Target density of states near the Fermi level within sheets that contain selenium: candidate search

The density of states near the Fermi level is calculated with rev-vdW-DF2 in VASP for one candidate at a time, until one of 12 sheets that contain selenium gives 0.221 states/eV per atom within 0.020 states/eV per atom. The table below lists the mean nearest-neighbour distance of every candidate, as obtained in earlier calculations.

```
candidate                      form  mean nearest-neighbour distance (Å)
MnPSe3                 single layer                                 2.32
GeSe2                      2 layers                                 2.59
TaMoSe4                single layer                                 2.56
NbMoSe4                single layer                                 2.56
SnPbSe3                single layer                                 2.79
HfTaSe2S2                  2 layers                                 2.53
ZrMoTe2Se2                 2 layers                                 2.67
CdSiTe2Se                  2 layers                                 2.78
CuSe                       2 layers                                 2.44
NbW3Se4S4                  2 layers                                 2.46
TaSeS                  single layer                                 2.52
GeBiSbSe4   turned 180°, Se over Bi                                 2.81
```

In choosing among the candidates, use is made of the observation that, for sheets that contain selenium, a larger mean nearest-neighbour distance mostly goes with a lower density of states near the Fermi level.

The first candidate is TaSeS, with a density of states near the Fermi level of 0.831 states/eV per atom. Too high. A larger mean nearest-neighbour distance is chosen next, that of GeBiSbSe4 (2.81 Å), which yields 0.117 states/eV per atom. A linear estimate from the last two results places the target near a mean nearest-neighbour distance of 2.77 Å. The closest remaining candidate, CdSiTe2Se at 2.78 Å, yields 0.390 states/eV per atom. From a straight line through the two latest results, a mean nearest-neighbour distance of about 2.80 Å is expected. Of the remaining crystals, SnPbSe3 (2.79 Å) is nearest, giving 0.370 states/eV per atom. No crystal meeting the target of 0.221 states/eV per atom was found. The results and the search rule place the required mean nearest-neighbour distance in the interval from 2.79 Å to 2.81 Å, and this interval is not reached by any candidate not yet computed. The result closest to it was that of GeBiSbSe4, with 0.117 states/eV per atom.